For SiGeN2O (Cc), the minimum direct gap depends on the biaxial strain in the (100) plane. Using LDA in CP2K, we search for the biaxial strain in the (100) plane that gives 3.69 eV, within 0.01 eV. The geometries used here come from an earlier relaxation with PBE. Consider only 0, +0.5, +1 and +1.5 %, since runs at any other setting are not possible here.

A first calculation at 0 % gives 3.75 eV.

At the outermost setting the value is too high. The remaining candidates all lie on one side, and the next is +0.5 %. This run gives 3.69 eV.

Since this agrees with the target 3.69 eV within the tolerance, the search stops here.